Calculations with r2SCAN in VASP were used to establish at which thickness of a film with (110) faces the minimum direct gap of CaH2 (fluorite) comes to 0.9 eV, with a tolerance of 0.1 eV. Prior to these calculations, the structures had been relaxed using PBEsol. Of all conceivable settings, runs are possible only at 5.7, 11.4, 17.1 and 22.8 Å.

The first run, at 5.7 Å, gave 1.9 eV. A value that was too high was obtained with the first run, which used an extreme setting. Settings on one side only are left to be tried. 11.4 Å was run next and yielded 1.2 eV.

The step was too small. A run further along, at 17.1 Å, resulted in 0.9 eV. This lies within the tolerance, and the search was completed.